The aim is to find the pressure at which FeNiPdPt (Pmmm) has a lattice parameter c of 3.8066 Å, within 0.0080 Å. Each run is a PBE calculation in VASP. The choice of setting is restricted to 0, 4, 8 and 16 GPa.

The first run, at 0 GPa, gives 3.8680 Å. Value too high. The correction follows from the fact that pressure usually shortens the lattice parameters, so 8 GPa is run next and gives 3.8207 Å. The direction was right, but the step was too short. Continuing to 16 GPa gives 3.7816 Å. Result: no setting within tolerance. Best available is 8 GPa at 3.8207 Å. The target of 3.8066 Å falls between 8 GPa and 16 GPa, and a linear fit between them gives about 10.9 GPa.